### Search among crystals that contain iridium for a crystal with a specified elastic constant C13

To identify a crystal with an elastic constant C13 of 104.34 GPa (tolerance 2.00 GPa) among 11 crystals that contain iridium, PET-OMat-S calculations were run in UPET 0.3.1 for one candidate at a time.

Previously calculated values of the volume per atom for the candidates are summarised below.

```
candidate,volume per atom (Å³)
TlIr2Pb2 (P-3m1),22.604
Ni2Cu2Ir (R-3m),12.179
Al3CoNiIr (P4mm),12.499
CoNiIrSi6 (I4mm),13.870
Al6Co2CuIr3 (P-3m1),13.060
PtIrSi (half-Heusler),15.279
Al6Pt3Ir (P3m1),16.152
Ti3Ir3Si2Ge (P-62m),15.007
Pd2Ir7 (P-31m),14.653
NiIrSi2 (P4mm),12.917
IrRu3Ge4 (R3),14.809
```

For crystals that contain iridium, previous results indicated that a larger volume per atom was mostly accompanied by a lower elastic constant C13. This trend was used to choose the next candidate.

1. For NiIrSi2, the first crystal calculated, the result was 156.42 GPa.
2. The next candidate, Al6Pt3Ir, was chosen for its larger volume per atom of 16.152 Å³, because the previous value was too high. It gave 103.01 GPa.

This crystal was therefore the one sought, and the search ended.